### Search over strain along [100] under uniaxial stress for a specified volume per atom of HfTi2CN2 (Imm2)

The task is to find the strain along [100] under uniaxial stress at which the volume per atom of HfTi2CN2 (Imm2) reaches 10.574 Å³, to within 0.005 Å³. Calculations with PET-MAD-S 1.6 in UPET are used to answer it. Only the settings -1, -0.5, 0, +0.5 and +1 % are available for calculation.

The initial run was made at 0 % and gave 10.551 Å³. It is known that stretching a crystal usually gives it more volume. As the present value is too low, the next run uses +0.5 %, which returns 10.576 Å³. This is within tolerance of the target, so the search ends after two runs.